Target: a band gap of 4.54 eV, within 0.20 eV, among 10 crystals of space group R-3. Each candidate is calculated in turn using PBEsol in CP2K.

Below is the volume per atom of each candidate, taken from earlier calculations.

```
candidate   volume per atom (Å³)
La3Rh2                    26.024
ScAlO3                     9.811
Li2TaNbO6                 10.648
ZnIn2SiO6                 10.536
NaNbO3                    12.993
Li2MoGeS6                 17.421
TeSeO6                    11.037
Li2MoGeO6                  9.670
Na2ReMoO6                 11.461
Li2MoGeSe6                20.082
```

Earlier results for crystals of space group R-3 show that those with a larger volume per atom mostly have a smaller band gap, which guides the choice.

1. The search starts with Na2ReMoO6, which gives 0.00 eV.
2. The result falls short, so a smaller volume per atom is tried: ScAlO3, at 9.811 Å³, gives 4.60 eV.

The result for ScAlO3, 4.60 eV, meets the target of 4.54 eV.